At what strain along [010] under uniaxial stress does the uniaxial stress of NbW3Te2Se6 (Pm) reach 1.811 GPa, within 0.200 GPa? Calculations with PBE+D3(BJ) in VASP are used to answer this. Calculations are available only at -1.6, -0.8, +0.8 and +1.6 %.

At +1.6 %, the first run yields 2.437 GPa. The value so far is too high. Since more stretching needs more tensile stress, the next setting is −0.8 %, which gives −1.345 GPa. The runs at −0.8 % and +1.6 % lie on either side of the target. At +0.8 %, between them, the value is 1.258 GPa. The results for +0.8 % and +1.6 %, two neighbouring settings, lie on either side of 1.811 GPa and both miss the tolerance. The best available setting is +0.8 %, giving 1.258 GPa. By linear interpolation, the target corresponds to approximately +1.18 %.